Finding the strain along [010] under uniaxial stress that gives TaNbO4 (Pmmm) the right density

This search looks for the strain along [010] under uniaxial stress that brings the density of TaNbO4 (Pmmm) to 7.666 g/cm³, to within 0.008 g/cm³, using SevenNet-0 in SevenNet. Because runs can only be performed at -2.4, -1.2, 0, +1.2 and +2.4 %, the question comes down to choosing among these settings.

Starting at 0 %, the calculation returns 7.715 g/cm³. So far the result is too high. Physics offers a guide here: stretching a crystal usually lowers its density. Following that hint, the next run uses +2.4 % and yields 7.615 g/cm³. A linear estimate from the last two runs points to roughly +1.2 %, so the next run uses the nearest available setting, +1.2 %, and yields 7.668 g/cm³. This is within the tolerance of the target value, so no further runs are needed.